The aim of this search is to find the thickness of a film with (110) faces at which the minimum direct gap of BN (zinc blende) reaches 2.2 eV, within 0.1 eV. Each setting is checked by a calculation with HSE06@PBE in GPAW. These calculations start from structures relaxed in a preceding step with PBE. No runs can be made between the listed settings, which are 3.8, 6.4, 9 and 11.5 Å.

The first run, at 9 Å, gives 4.3 eV. This is too high, and a single run does not show which way the setting should move, so a second run follows at 3.8 Å. It gives 2.2 eV. The value is close enough to the target, and the workflow ends the search at this point.